## Screening crystals that contain scandium for a given electronic permittivity

The aim is to find, among 9 crystals that contain scandium, one with an electronic permittivity of 2.05 (tolerance 0.10). Each candidate is calculated in turn with r2SCAN in the unnamed plane-wave code. All crystal structures had been relaxed with PBE before these calculations. Below are the minimum direct gaps of the candidates, as found in earlier calculations.

| candidate | structure | minimum direct gap (eV) |
|---|---|---|
| ScGa5N6 | P3m1 | 2.272 |
| ScAlN2 | P3m1 | 3.272 |
| KScF4 | I-4m2 | 6.768 |
| Sc3AlGa2N6 | Cm | 2.857 |
| Sc3Ga2N5 | C2/m | 1.947 |
| ScGa2N3 | P6_3mc | 2.473 |
| Sc3In2N5 | C2/m | 2.066 |
| ScAlIn2N4 | Cm | 1.479 |
| YScInN3 | P3m1 | 2.450 |

Earlier results for crystals that contain scandium show that those with a larger minimum direct gap mostly have a lower electronic permittivity, which guides the choice.

The first candidate is Sc3In2N5, with an electronic permittivity of 8.58. Above the target, hence KScF4 next, whose minimum direct gap of 6.768 eV is larger. Result: 1.98. This lies close enough to the target of 2.05, which makes this crystal the answer.